# Finding the pressure at which ZrHfGe2O8 (I-4) reaches a given lattice parameter c

Aim: find the pressure at which ZrHfGe2O8 (I-4) has a lattice parameter c of 10.591 Å (tolerance 0.010 Å). Method: PBE, run in GPAW. Calculations are limited to the settings 0, 2.5, 5 and 10 GPa.

At 0 GPa the result is 10.648 Å. The result is too high, and pressure usually shortens the lattice parameters. Moved to 5 GPa accordingly, which gives 10.536 Å. The last two runs, joined by a straight line, meet the target at roughly 2.5 GPa. Using 2.5 GPa, the nearest available, gives 10.589 Å. That meets the target of 10.591 Å within tolerance. No further runs needed.